### Biaxial strain in the (001) plane needed to reach a target density in Pt3Rh (Cu3Au type)

At which biaxial strain in the (001) plane does the density of Pt3Rh (Cu3Au type) reach 19.315 g/cm³, within 0.030 g/cm³? This is answered here by calculations with PBEsol in the unnamed code. For this question, results exist at -1.2, 0, +1.2 and +2.4 % only.

At 0 %, the starting point, the result is 19.505 g/cm³. Because stretching a crystal usually lowers its density, a result that is too high tells us which side to search on. The next run uses +2.4 % and gives 19.177 g/cm³.

The last two results, joined by a straight line, reach the target at about +1.4 %. Taking the nearest available setting, +1.2 %, gives 19.335 g/cm³. This is close enough to 19.315 g/cm³ to stop, after three runs in total.